### The pressure required for a given mean nearest-neighbour distance of AlGaO3 (R3c)

The question considered here is at which pressure the mean nearest-neighbour distance of AlGaO3 (R3c) reaches 1.8706 Å, to within 0.0010 Å. It is answered by calculations with PBEsol in the unnamed plane-wave code. It should be understood that results can be obtained solely at 0, 2.5, 5 and 10 GPa.

A first calculation at 0 GPa yields 1.8846 Å.

The value obtained so far is too high. Since pressure usually brings the atoms closer together, the next run is made at 2.5 GPa, which gives 1.8776 Å.

Drawing a straight line through the two most recent results, one expects the target at roughly 5.0 GPa. At 5 GPa, the nearest setting to this, the value is 1.8710 Å.

This result agrees with the target of 1.8706 Å within the tolerance, and the search ends after three runs.